Task: find the share of N replaced by C at which the lattice parameter a of ZrN (rock salt) reaches 4.6193 Å, within 0.0060 Å. Calculations with PBE in Quantum ESPRESSO 7.5. Runs are available only at 0, 25, 50, 75 and 100 %.

The first calculation, at 0 %, gives 4.5943 Å. Result of the first run is below the target. That run already sat at the limit of the range, so the search can only move one way. 50 % gives 4.6508 Å. Estimate by straight line: 22 %. Next run at 25 %: 4.6220 Å. This is within the tolerance around the target of 4.6193 Å, so the search ends here after three runs.